The goal is to find, among 9 crystals that contain silicon, a crystal whose density is 4.644 g/cm³ to within 0.200 g/cm³. The density was computed with MACE-MPA-0 in MACE, candidate by candidate. Known mean atomic mass for all candidates:

| candidate | mean atomic mass (u) |
|---|---|
| CoMoSi (P-62m) | 61 |
| TiSi4C5 (Imm2) | 22 |
| SiSn3Pb2 (P3m1) | 133 |
| HfSi3O8 (R3m) | 33 |
| Si7Sn (R3) | 39 |
| CoNi2Pd3Si3 (P3m1) | 64 |
| TaCr3Si4 (R3) | 56 |
| TiCo2PdSi8 (P4/mmm) | 41 |
| Si6GeSn2C7 (P3m1) | 35 |

For crystals that contain silicon, earlier results suggest that those with a higher mean atomic mass mostly have a higher density too. That helps narrow down which candidate to try. First up: TiSi4C5, with a density of 3.289 g/cm³. The value falls short, so the search moves to a higher mean atomic mass. TiCo2PdSi8, with 41 u, comes out at 4.744 g/cm³. This crystal fits 4.644 g/cm³, which means the search is over after two runs.